We looked among 9 crystals of 5 elements for one whose effective electron mass came to 0.269 mₑ, within 0.040 mₑ, calculating one candidate after another with r2SCAN+D3(BJ) in the unnamed plane-wave code.

Previous calculations supplied the starting point, namely the band gap of each candidate, listed here.

```
candidate      structure  band gap (eV)
H2C10SO2F4           P-1            3.2
GaAg2BSe2S2           C2            1.8
CaMgAlAgS4           I-4            2.7
Sc3ZnGaCdO8          R3m            3.3
Hg3AsSe3SI        P6_3mc            1.6
ZnH10C10Br4N2     P2_1/c            2.0
Al3GaGeSb2Te          Cm            1.0
AlGa2Tl3TeSe5         Cm            0.7
GaAg2BSe3S            P1            1.7
```

Among crystals of 5 elements, a larger band gap had mostly gone together with a larger effective electron mass in earlier results. The search made use of this.

The search began with Al3GaGeSb2Te, which gave 0.161 mₑ.

With the result too low, the next pick was Hg3AsSe3SI, whose band gap was larger at 1.6 eV. It gave 0.237 mₑ.

That was close enough to 0.269 mₑ, so this crystal was the one the search had been looking for. It took two runs.